The effective hole mass of crystals that contain caesium and the search for a target value

Here 8 crystals that contain caesium are screened for an effective hole mass of 0.580 mₑ, within 0.040 mₑ. The effective hole mass of each candidate is computed separately with PBE in SIESTA. Each crystal structure had first been relaxed using PBEsol. The band gap of each candidate is known from earlier calculations. The following table lists these values.

| candidate | band gap (eV) |
|---|---|
| CsLuS2 (R-3m) | 1.9 |
| CsRbPb2IBr2Cl3 (Pmm2) | 1.6 |
| CsYO2 (P6_3/mmc) | 2.9 |
| CsKScAgCl6 (P4/nmm) | 3.2 |
| Cs2Pb2IBr2Cl3 (Pmm2) | 1.6 |
| CsLiTaNbO6 (R3m) | 2.7 |
| Cs2Pb2I3Br3 (Pmmm) | 1.2 |
| Cs4ZrHfIBr11 (Cm) | 2.4 |

Among crystals that contain caesium, a larger band gap mostly goes with a larger effective hole mass, as earlier results show. The search uses this to choose the next candidate.

The first candidate, CsRbPb2IBr2Cl3, gives 0.200 mₑ. Being below the target, this calls for a candidate with a larger band gap. Cs4ZrHfIBr11, at 2.4 eV, gives 1.208 mₑ. A straight line through the last two results puts the target at a band gap of about 1.9 eV. Of the crystals left, CsLuS2 comes nearest (1.9 eV) and gives 0.496 mₑ. The search ended after three runs without a match. The results so far and the rule that guided the search place the wanted crystal at a band gap between 1.9 eV and 2.4 eV. None of the untried candidates has a band gap in that interval. The closest result was that of CsLuS2, at 0.496 mₑ.